### Data on SnSe2 (single layer): mean nearest-neighbour distance versus share of Se replaced by S

This section follows a search for the share of Se replaced by S that brings the mean nearest-neighbour distance of SnSe2 (single layer) to 2.6869 Å, with a tolerance of 0.0070 Å, based on MACE-MPA-0 runs in MACE 0.3.16. Runs are available at 0, 16.7, 50, 83.3 and 100 % and at no other settings, which means the setting in question can only be one of these.

The first run, at 0 %, gives 2.7427 Å. The first run sat at one end of the available settings, and its value came out too high. That left settings on one side only, so the search moved to 16.7 %, which gave 2.6821 Å. That is close enough to 2.6869 Å to fall within the tolerance, and no further runs were needed.